We want the biaxial strain in the (0001) plane at which the mean nearest-neighbour distance of Al2In2SbN3 (P3m1) comes to 2.087 Å, give or take 0.002 Å. Calculations with rev-vdW-DF2 in VASP should tell us. Keep in mind that the calculations can only be done at -3, -2, -1 and 0 %.

The first run, at 0 %, gives 2.092 Å.

So far the result is too high. We know that stretching a crystal usually moves its atoms apart, so that points to -1 % as the next setting. It gives 2.084 Å.

No setting hits the target. The target of 2.087 Å falls between the results for -1 % and 0 %, but neither lands within the tolerance. The closest is -1 %, at 2.084 Å. A straight line between the two puts the target at roughly -0.6 %.